For Zr2SeS3 (single layer), the biaxial strain in its plane is sought at which the mean nearest-neighbour distance equals 2.5588 Å to within 0.0010 Å. The calculations employ r2SCAN and were run in GPAW. Calculations can be carried out only at the following settings: -0.8, 0, +0.8 and +1.6 %.

The initial run was made at +0.8 % and produced 2.5685 Å.

The value obtained so far is too high. Since stretching a crystal usually moves its atoms apart, the next run was made at 0 %, which gives 2.5623 Å.

On a straight-line estimate through the last two results, the target lies at about -0.45 %. The next run was therefore made at -0.8 %, the nearest possible setting, and gave 2.5548 Å.

The search ends without a setting that satisfies the tolerance. The target of 2.5588 Å falls between the results for the adjacent settings -0.8 % and 0 %, and both remain outside the tolerance. Of these, 0 % comes closest, giving 2.5623 Å. A straight line between the two results would reach the target at about -0.37 %.

All of the runs discussed in this section are collected below in chronological order.

```
strain (%)  mean nearest-neighbour distance (Å)
0.8                                      2.5685
0                                        2.5623
-0.8                                     2.5548
```